I am searching for the strain along [11-20] under uniaxial stress that brings the density of HfNbN2 (P-6m2) to 10.98 g/cm³, within 0.01 g/cm³. Each run is a SevenNet-0 calculation in SevenNet. The settings open to me are -1, 0, +1 and +2 %, and nothing else.

First setting tried: 0 %. Result: 11.04 g/cm³. The current value is too high, and stretching a crystal usually lowers its density. That points me to +2 %, which came out at 10.98 g/cm³. This is within tolerance, so the search ends after two runs.